Going through crystals of three elements for one with the wanted effective hole mass

Which of these 12 crystals of three elements has an effective hole mass of 1.9 mₑ, give or take 0.1 mₑ? We work through them one by one with revTPSS runs in VASP. The crystal structures were relaxed beforehand with r2SCAN. The table below gives the minimum direct gap of each candidate, taken from earlier calculations.

```
candidate,structure,minimum direct gap (eV)
SnSiO4,P321,2.6
Si3As3N,P6_3/m,1.3
HfSi3O8,C2/m,3.6
NbAlO4,I-4m2,1.8
ZrSiO4,P321,5.0
Na3SbO4,I-43m,2.6
Sc2Hg3Sb4,P-43m,0.6
ZrGeO4,Pmmn,1.3
HfSn3O8,C2/m,2.1
Zr3HfO8,C2/m,3.8
TaNb3N4,Cm,0.7
Na3BN2,P2_1/c,2.0
```

Earlier work on crystals of three elements suggests a rule of thumb: where the minimum direct gap is larger, the effective hole mass is mostly larger too. We follow it here. Run 1 is HfSi3O8, and the effective hole mass comes out as 1.5 mₑ. Below target. Next is Zr3HfO8, with a larger minimum direct gap (3.8 eV). Result: 1.9 mₑ. That matches 1.9 mₑ within the tolerance, so this is our crystal.